Which of 14 crystals of space group C2/m has a density of 5.2 g/cm³, within 0.2 g/cm³? We answer this one candidate at a time. Each calculation uses PET-OMat-S+D3(BJ) in UPET 0.3.1.

The table below lists the known mean atomic mass of each candidate.

| candidate | mean atomic mass (u) |
|---|---|
| B2PN | 16.65 |
| BiSbS3 | 85.38 |
| ZrPtS4 | 69.09 |
| K2MgMnF6 | 27.14 |
| Zr3HfS8 | 59.05 |
| YCl3 | 48.81 |
| Sb2Te2Se | 115.54 |
| Ba2TaBiO6 | 76.06 |
| Bi4AsSe4Br | 130.66 |
| Mg2As2O7 | 28.22 |
| YSc4N5 | 33.88 |
| InCuF4 | 42.39 |
| ScAlInN3 | 38.13 |
| Sc2Si2O7 | 23.46 |

Earlier results for crystals of space group C2/m show a pattern. Those with a higher mean atomic mass mostly have a higher density. This guides the choice.

The first calculation is for Sc2Si2O7. It yields 3.4 g/cm³. The value is too low. We choose Zr3HfS8, whose mean atomic mass is higher, at 59.05 u. It returns 4.5 g/cm³. The last two results define a straight line. It reaches the target at a mean atomic mass of roughly 81.70 u. The nearest candidate left is BiSbS3, at 85.38 u, which gives 5.9 g/cm³. Draw a straight line through the last two points. It meets the target near a mean atomic mass of 72.22 u. ZrPtS4 is closest, at 69.09 u, and yields 5.7 g/cm³. The search is complete, with no crystal found. The bounds on the mean atomic mass are 59.05 u and 69.09 u. They come from the results so far together with the guiding rule. Every untried candidate lies outside them. The closest result belongs to ZrPtS4, at 5.7 g/cm³.